Which of these 11 films with (100) faces comes to an ionisation energy of 4.726 eV within 0.100 eV? Candidates are taken one at a time, with PBEsol calculations in GPAW.

For each candidate, the band gap from previous calculations is listed below.

| candidate | crystal structure | film | band gap (eV) |
|---|---|---|---|
| SiGe(100) | Pmma | 5.9 Å, H-capped | 1.461 |
| AlB2N3(100) | I-4m2 | 5.4 Å | 1.931 |
| TiO2(100) | Pbcn | 9.1 Å | 2.311 |
| VZn2BAs4(100) | I-4 | 5.3 Å | 0.265 |
| Ga2InAs3(100) | Imm2 | 6.1 Å | 0.260 |
| SrHBr(100) | P4/nmm | 10.5 Å | 3.535 |
| Al3SbAs2(100) | Imm2 | 8.3 Å | 0.972 |
| ZrTiO4(100) | C2 | 9.7 Å | 3.057 |
| Rb2CdCl4(100) | I4/mmm | 5.2 Å | 3.552 |
| MgScSe2I(100) | I-4m2 | 8.5 Å | 0.794 |
| Na2MgCl4(100) | Pbam | 6.9 Å | 4.112 |

Previous results suggest that, for films with (100) faces, the ionisation energy is mostly higher where the band gap is larger. Candidates are picked with this in mind.

We begin with Na2MgCl4(100). Its ionisation energy is calculated as 6.925 eV.

Above target, hence a candidate with a smaller band gap: SiGe(100), with 1.461 eV, giving 4.694 eV.

This is the crystal we were looking for, so the search stops here.